The biaxial strain in the (001) plane is sought at which Y2Sc2InN5 (I4mm) has a volume per atom of 13.58 Å³ within 0.03 Å³. Each run is a MACE-MPA-0 calculation in MACE 0.3.16. Settings other than -2, -1, 0, +1 and +2 % are not available.

First run: 0 %, with 13.24 Å³. The current value is too low. It is known that stretching a crystal usually gives it more volume, so the search moves to +1 % and obtains 13.41 Å³. By a straight line through the last two results, the target lies at about +2.0 %. Run at the nearest setting, +2 %: 13.59 Å³. The target 13.58 Å³ is met within the tolerance, which ends the search after three runs.